## The biaxial strain in the (0001) plane at which MoS2 (P6_3/mmc) attains a prescribed minimum direct gap

The aim is to determine the biaxial strain in the (0001) plane at which the minimum direct gap of MoS2 (P6_3/mmc) reaches 1.57 eV to within 0.02 eV. The question is addressed through calculations with vdW-DF-C09 in SIESTA. Runs were possible at -1, 0, +1 and +2 % only, and the discussion below is confined to these settings.

As a starting point, the calculation at -1 % gives 1.84 eV.
The value obtained at the extreme setting used first is too high. This leaves only the settings on one side to be examined, beginning with +1 %, for which the calculation gives 1.61 eV.
The last step moved the value in the right direction but not far enough. The next calculation is therefore made further on, at +2 %, and gives 1.51 eV.
Although the target of 1.57 eV falls between the results obtained for +1 % and +2 %, which are neighbouring settings, neither result lies within the tolerance. Of the two, +1 % comes closest, giving 1.61 eV. A straight line drawn between the two results would meet the target at roughly +1.4 %.